At which biaxial strain in the (001) plane does the strain normal to the plane of Ti3Ag (Cu3Au type) come to -3.03 %, within 0.30 %? Calculations with EAM in LAMMPS answer this. Runs are available only at the following settings: -2, -1, +1 and +2 %.

Starting at -1 %, the calculation gives 1.48 %. So far the result is too high. It is known that a crystal that is stretched in a plane usually gets thinner across it, which points the search toward +2 %. That run gives -3.14 %. That is within the tolerance of the target, so the search ends after two runs in total.